**Looking through crystals that contain aluminium for the right formation energy**

Which of these 13 crystals that contain aluminium has a formation energy of −0.34 eV/atom, within 0.02 eV/atom? I calculated the formation energy one candidate at a time with PBEsol in the unnamed code. Here is the volume per atom for each candidate, taken from earlier calculations.

```
candidate      structure  volume per atom (Å³)
Al7Pb             P4/mmm                 18.36
Al3Ag3AuSb          Pmm2                 18.19
Ca4AlGa3Si4H4       P3m1                 16.55
TiNbAl2           I4/mmm                 16.02
Ti3Al2W3             R32                 15.47
Ta2AlW          P4_2/mmc                 16.36
Y3Mg2Al            P-3m1                 25.02
YAlO3               R-3c                 10.05
TiAlMoC           P6_3mc                 13.18
MnAlNiAu            Pmmm                 13.35
AlGa4SbAsP3           Cm                 22.16
Al3InCo2Ni2         I4mm                 12.36
AlPt7              Fm-3m                 14.83
```

Among crystals that contain aluminium, a larger volume per atom has mostly gone with a higher formation energy in earlier results, so the search uses that as a guide.

The first run is for Y3Mg2Al: −0.23 eV/atom.

That's too high, so next is a crystal with a smaller volume per atom: AlGa4SbAsP3, at 22.16 Å³. It gives −0.33 eV/atom.

That matches the target of −0.34 eV/atom, and the search is done after two runs.